This search seeks the biaxial strain in the (001) plane for which Si3GeO8 (Cmmm) has a band gap of 3.73 eV, with a tolerance of 0.01 eV. Each run is an LDA calculation performed in GPAW 26.7.0. Prior to these calculations, all structures were relaxed with PBEsol. Calculations are available only at the following settings: -0.5, 0, +0.5 and +1 %.

The first run, at +1 %, gives 3.69 eV.

The first run lay at the limit of the available settings, and its value is too low. Of the settings left, +0.5 % is taken next. The result is 3.75 eV.

Although 3.73 eV lies between the results for +0.5 % and +1 %, which are adjacent among the available settings, neither result falls within the tolerance. Of the two, +0.5 % comes closest, with 3.75 eV. Interpolating linearly gives an estimate of about +0.67 %.